**A search through crystals of space group F-43m for a wanted value of elastic constant C44**

We look for a crystal with an elastic constant C44 of 21 GPa, give or take 4 GPa, among 11 crystals of space group F-43m. The calculations use PET-OMAD-S in UPET and are done for one candidate at a time. From earlier calculations we already know the mean nearest-neighbour distance of every candidate. These values are collected in the following table.

```
candidate,mean nearest-neighbour distance (Å)
Na2LiPb,3.1815
LiMgAgSn,2.8743
NaLiSiH6,1.7389
TiAlAgIr,2.6860
GeSn5N8,2.0534
TaAlAgRu,2.7154
TiSn5N8,2.0673
Li2InRh,2.6960
HfAl2Ru,2.7276
Li2GaPt,2.5928
Na2CdPb,3.1808
```

Earlier calculations on crystals of space group F-43m show that the elastic constant C44 mostly decreases as the mean nearest-neighbour distance increases. This rule, which we apply only to crystals of space group F-43m, guides the choice.

1. For the first candidate, Li2GaPt, we obtain an elastic constant C44 of 60 GPa.
2. Too high. We therefore choose Na2CdPb, whose mean nearest-neighbour distance is larger (3.1808 Å), and find 19 GPa.

This is the crystal we were looking for, so the search ends after two runs.